The aim is the strain along [0001] under uniaxial stress at which MgCN2 (R-3m) has a band gap of 6.66 eV (tolerance 0.01 eV). Runs were done with evGW0@r2SCAN in VASP. Before these calculations, all crystal structures were relaxed with HSE06. Only -3, -2, -1 and 0 % can be run, and nothing in between.

Starting at -2 % gives 6.61 eV. The value is below target. To find the direction, a second run at 0 % gives 6.69 eV.

Fitting a line through the last two results puts the target near -0.8 %. I ran the nearest setting, -1 %: 6.65 eV. That is close enough to 6.66 eV to be within the tolerance, so no further runs are needed.